This section locates, by PBE calculations in Quantum ESPRESSO, the pressure for which the density of Nb2VSi5Ge (I4mm) equals 5.928 g/cm³ within 0.010 g/cm³. Calculations are available only at 0, 3, 6 and 9 GPa.

The calculation at 0 GPa, the starting point, gives 5.726 g/cm³. It is known that pressure raises the density. As the result was too low, the search moved to 3 GPa and obtained 5.830 g/cm³. From the last two runs, a linear estimate puts the target at about 5.8 GPa. The closest available setting is 6 GPa, which gives 5.927 g/cm³. This value falls within the tolerance, and no further runs are needed.